Among 14 crystals of space group R-3, we look for a formation energy of -0.6528 eV/atom, allowing a tolerance of 0.1000 eV/atom. The formation energy is computed with MACE-MPA-0+D3(BJ) in MACE, one candidate at a time. Earlier calculations provide the volume per atom for every candidate. These values are collected below.

```
candidate,volume per atom (Å³)
ScAl3O6,10.15
Sc2AlGaO6,10.19
MgSiO3,8.84
Li2ReCl6,22.08
Mg6TeSeO12,10.75
CaPbO3,14.50
ScAlO3,10.09
TaNbAg2O6,12.31
MgPSe3,23.90
SbI3,39.69
MgGeO3,9.86
Mg3TeO6,11.07
Ba2ScBiO6,14.97
NaLiN2O6,11.20
```

In crystals of space group R-3, as earlier results show, those with a larger volume per atom mostly also have a higher formation energy. The search is directed accordingly.

The search begins with CaPbO3. Its formation energy is -2.0263 eV/atom. This is too low, so a crystal with a larger volume per atom comes next: MgPSe3, whose volume per atom is 23.90 Å³. It gives -0.6473 eV/atom. This crystal matches the target of -0.6528 eV/atom within the tolerance and is the one that was looked for.